This page follows a search among 13 crystals that contain lutetium for an elastic constant C33 of 203 GPa, within 5 GPa. Each candidate gets its own SevenNet-0 calculation in SevenNet. The table below lists the volume per atom of each candidate from earlier calculations.

```
candidate           volume per atom (Å³)
La2LuYO6 (P3m1)                    14.85
Lu3Sc5Te (P-62m)                   25.84
LaLuPCl (R3m)                      24.28
Lu2YAlO6 (R-3)                     12.65
Lu5Sc3Te (P-62m)                   26.95
LaLuCO (R3m)                       16.57
LuTaSiGeO8 (I-4m2)                 11.50
LuY2ScO6 (P3m1)                    12.94
LuAgF4 (R-3m)                      14.72
LuScO3 (P-3m1)                     11.99
Lu2NbVO8 (I-4)                     11.89
LuYSc2O6 (P-6m2)                   13.56
LuMn2AlAs (I4mm)                   16.25
```

For crystals that contain lutetium, earlier results link a larger volume per atom to a lower elastic constant C33 in most cases, and we pick candidates accordingly.

Our first calculation, for LaLuPCl, yields 73 GPa.

The result is too low. Next comes LuMn2AlAs, whose volume per atom is smaller at 16.25 Å³, and it yields 135 GPa.

Since the value is too low, we try LuScO3, which has a smaller volume per atom (11.99 Å³). It gives 190 GPa.

The value falls short, and LuTaSiGeO8 (volume per atom 11.50 Å³, which is smaller) comes next, giving 430 GPa.

This is too high, so we move to a crystal with a larger volume per atom: Lu2NbVO8, with 11.89 Å³. It gives 206 GPa.

This crystal meets the target of 203 GPa, so the search ends after five runs.